Screening crystals that contain chlorine by degree of spin polarisation near the Fermi level

We want to find, among 17 crystals that contain chlorine, one with a degree of spin polarisation near the Fermi level of 52 % give or take 4 %. Each candidate is calculated in turn using VASP 6.6.1 with rev-vdW-DF2. The table below lists the volume per atom of each candidate, taken from earlier calculations.

```
candidate          volume per atom (Å³)
MnMoAs2Cl2 (Cm)                  19.403
CoSnCl6 (R3)                     23.988
LiAuMoCl6 (R3)                   22.414
VFeN2Cl2 (P-6m2)                 15.295
CrNiBr3Cl3 (R3)                  23.235
CoNiN2Cl2 (Amm2)                 13.912
CrWSb2Cl2 (P-6m2)                22.291
MnCrBr3Cl3 (R3)                  24.332
Fe2AsCl (P4mm)                   17.748
CrSbCl (P3m1)                    23.142
FeCl2 (fluorite)                 19.341
CrRuCl6 (R3)                     21.514
FeClO (Pmmn)                     15.702
CuCl2 (Pnnm)                     22.590
FeCl3 (P6_3/mcm)                 20.980
FeCl2 (R-3m)                     20.399
VMoCl4 (P2/m)                    19.072
```

In earlier results for crystals that contain chlorine, the degree of spin polarisation near the Fermi level was mostly higher where the volume per atom was larger. We use that to pick the next candidate.

To begin, we calculate MnCrBr3Cl3 and obtain 100 %. Too high, so we pick a candidate with a smaller volume per atom. FeCl3 has 20.980 Å³ and gives 100 %. That is too high, so we move to a crystal with a smaller volume per atom: Fe2AsCl, at 17.748 Å³. It gives 17 %. Going by a straight line through the last two points, the target should sit at a volume per atom of about 19.111 Å³. The best match still available is VMoCl4, with 19.072 Å³. Its result is 54 %. That matches 52 % within the tolerance, so this crystal is the one, found after four runs.